Finding the number of layers that gives HfS2 (CdI2 type) a chosen electron affinity

What number of layers gives HfS2 (CdI2 type) an electron affinity of 5.34 eV, within 0.01 eV? optB86b-vdW calculations in VASP provide the answer. The structures were relaxed beforehand with PBE+D3(BJ). Calculations are available only at 1, 2, 3 and 5 layers.

The first result, at 3 layers, is 5.37 eV. The value is too high. With one run the direction is unknown, so a second is made at 1 layer, giving 5.27 eV. Since the results at 1 layer and 3 layers bracket the target, 2 layers is tried next and gives 5.34 eV. That lies close enough to the target of 5.34 eV, and the search stops here.